We search 9 crystals of space group R3m for a transverse speed of sound of 2.58 km/s, within 0.05 km/s, calculating one candidate at a time with PBEsol in VASP. The mean atomic mass of each candidate is already known and listed below.

```
candidate   mean atomic mass (u)
In5As3P2                   86.08
SrPH                       39.87
Ga4In3Sb7                 105.41
Ga4In3P7                   60.01
Ga4In3As7                  81.99
YScAl2N4                   30.48
WMoC                       97.27
AlGaIn3As5                 81.58
InCdAsTe                  107.44
```

Within crystals of space group R3m, earlier results link a higher mean atomic mass to a lower transverse speed of sound in most cases. This points the search to the next candidate.

We begin with YScAl2N4. Its transverse speed of sound comes out as 5.30 km/s.

To lower the result, we choose Ga4In3Sb7, whose mean atomic mass of 105.41 u is higher. The calculation gives 2.08 km/s.

The last two results, joined by a straight line, reach the target at a mean atomic mass of about 93.77 u. Next comes WMoC, the closest left at 97.27 u, which gives 3.27 km/s.

No crystal meeting the condition was found in three runs. Taken together with the guiding rule, the results narrow the wanted mean atomic mass to the interval between 97.27 u and 105.41 u. The untried candidates all lie outside it, so the search ends. The closest value obtained was 2.08 km/s, for Ga4In3Sb7.